Question for this entry: at which thickness of a film with (010) faces does the work function of NiPtGe2 (P2_1/c) come to 4.668 eV (within 0.005 eV)? I answer it with PBEsol runs in VASP. Runs are possible at 5.9, 8.9, 11.9 and 14.8 Å and at no other setting.

Starting at 11.9 Å, I get 4.721 eV. Above target. One run is not enough to choose a direction, so next is 8.9 Å, giving 4.759 eV.

The last step went the wrong way, so I went to 14.8 Å, on the other side. It gives 4.671 eV. Good enough: the result is within tolerance, and I made three runs in total.